To find a crystal among 15 crystals that contain titanium with a density of 6.576 g/cm³, within 0.200 g/cm³, the candidates were calculated one by one with MS-B86bl, using VASP 6.6.1.

For all candidates, the mean atomic mass had already been established. It is listed below.

\begin{tabular}{lrr}
\hline
candidate & structure & mean atomic mass (u) \\
\hline
TiPd3Si8 & Pm-3m & 49.32 \\
Ti2RuSi2 & P4/mbm & 50.59 \\
TiGe & Cmcm & 60.25 \\
Ba2TiNbO6 & Fm-3m & 51.14 \\
Ba2ZrTiO6 & Fm-3m & 50.97 \\
TiTa & P4/nmm & 114.41 \\
BaTiO3 & R3m & 46.64 \\
TiAlCuIr & F-43m & 82.65 \\
Ti2TaMo3 & P4/mmm & 94.09 \\
ZrTiAg & P4/nmm & 82.32 \\
TiSi2 & Fddd & 34.68 \\
TiNb & P-6m2 & 70.39 \\
TiTa & CsCl type & 114.41 \\
TiN & WC type & 30.94 \\
Ba2TiSnO6 & Fm-3m & 53.72 \\
\hline
\end{tabular}

Previous results for crystals that contain titanium indicated that the mean atomic mass and the density mostly rose together, with a higher mean atomic mass usually meaning a higher density. This informed the selection. The search began with Ba2ZrTiO6, which gave 6.047 g/cm³. The value fell short of the target, and Ba2TiSnO6, whose mean atomic mass of 53.72 u was higher, was calculated next. It gave 6.503 g/cm³. This crystal therefore matched the target of 6.576 g/cm³, and the search was complete after two runs.